### Matching a required band gap within a set of crystals of space group R3 that contain oxygen

This record addresses the following question: which of 10 crystals of space group R3 that contain oxygen has a band gap of 3.24 eV, within 0.05 eV? The band gap is calculated for one candidate at a time with HSE06@PBE in GPAW. Structural relaxation was carried out separately, with PBE, before the properties were computed.

The candidates and their known mean atomic mass are as follows.

| candidate | mean atomic mass (u) |
|---|---|
| MgZnGe2O6 | 33 |
| ZnCdSn2O6 | 51 |
| GaBi3O6 | 79 |
| HfZn2SiO6 | 43 |
| KNaTaNbO6 | 43 |
| Cd2SiGeO6 | 42 |
| TaNbH2O6 | 37 |
| HfCd2GeO6 | 57 |
| MgZnSiSnO6 | 33 |
| LiTa2AgO6 | 57 |

For crystals of space group R3 that contain oxygen, earlier results indicate that mean atomic mass and band gap mostly move in opposite directions. Candidates with a higher mean atomic mass are therefore expected to have a smaller band gap.

The first candidate is Cd2SiGeO6, with a band gap of 3.36 eV.

As the result exceeds the target, the next candidate should have a higher mean atomic mass. HfZn2SiO6, with 43 u, yields 5.09 eV.

Against the guiding tendency, the value for HfZn2SiO6 is further from the target. The search continues, taking this into account, since the mean atomic mass is not decisive on its own. To bring the result down, a crystal with a higher mean atomic mass is chosen, namely GaBi3O6 at 79 u, and it yields 3.22 eV.

As the result falls within the tolerance, this crystal is the one the search was for.